Selecting among crystals of three elements by volume per atom

Which of 17 crystals of three elements has a volume per atom of 13.7 Å³, within 0.7 Å³? The volume per atom is calculated with PBE in VASP 6.6.1, one candidate at a time.

For all candidates, the mean atomic mass is known in advance:

| candidate | mean atomic mass (u) |
|---|---|
| Nb2SiO3 (P6/mmm) | 44 |
| Hf2TiN3 (P-3m1) | 74 |
| NaHfIr2 (I4/mmm) | 146 |
| PdPt3Se8 (P-3m1) | 110 |
| Sr3CuOs (Pm-3m) | 103 |
| Mg3ZnS4 (P-43m) | 33 |
| Ga2SnO2 (P3m1) | 58 |
| TiSiTe3 (P-6m2) | 92 |
| Y5AlN6 (Pmmm) | 46 |
| Ga2SnO4 (P6_322) | 46 |
| Mg6NbSi (Amm2) | 33 |
| BeGa2C2 (I4/mmm) | 34 |
| EuZnGe (P6_3/mmc) | 97 |
| BaCaF4 (R-3m) | 42 |
| SrHgIr3 (cubic perovskite) | 173 |
| Zr2WGe2 (R-3m) | 102 |
| BaMoC2 (P4/mmm) | 64 |

The choice of candidate rests on a trend from earlier results for crystals of three elements. Those with a higher mean atomic mass mostly show a larger volume per atom.

The calculation for Nb2SiO3, the first candidate, gives 12.0 Å³. This is too low, so the next candidate has a higher mean atomic mass: Ga2SnO2, at 58 u. It gives 15.5 Å³. Above the target: the next choice is Y5AlN6, with a lower mean atomic mass of 46 u, giving 13.8 Å³. Its value matches the target of 13.7 Å³ within the tolerance, so this is the crystal we were looking for.